Crystals of space group Pm-3m that contain selenium: selection of a candidate by bulk modulus

This search examines 10 crystals of space group Pm-3m that contain selenium for a bulk modulus of 80.31 GPa, with a tolerance of 3.00 GPa. Each candidate is calculated individually with PBE, using VASP 6.6.1. For each candidate, the volume per atom is available from earlier calculations. The values are as follows.

| candidate | volume per atom (Å³) |
|---|---|
| Li8SeS3 | 16.07 |
| K8SeS3 | 35.70 |
| Y4PSe3 | 23.62 |
| Ba4Se3S | 35.99 |
| Rb8Se3S | 43.46 |
| Pb4SeS3 | 27.93 |
| Rb8SeS3 | 41.19 |
| SrPb3Se4 | 30.29 |
| Zr4Se3S | 19.99 |
| Na8SeS3 | 24.40 |

The choice of candidates is guided by earlier results for crystals of space group Pm-3m that contain selenium, in which a larger volume per atom mostly accompanies a lower bulk modulus. For Zr4Se3S, the first candidate, the bulk modulus comes out as 114.60 GPa. Since the result is too high, the search moves to a larger volume per atom. The candidate SrPb3Se4, whose volume per atom is 30.29 Å³, gives 45.97 GPa. A straight line through the last two results puts the target at a volume per atom of about 25.14 Å³. Of the remaining candidates, Na8SeS3 comes closest, at 24.40 Å³, and gives 27.00 GPa. The result for Na8SeS3 moved away from the target, contrary to the rule of thumb. The volume per atom is evidently not the only factor, and the search continues. Since the result is too low, the search moves to a smaller volume per atom. The candidate Y4PSe3, whose volume per atom is 23.62 Å³, gives 82.18 GPa. This result matches the target within the tolerance, so the crystal is the one being looked for. The search required four runs.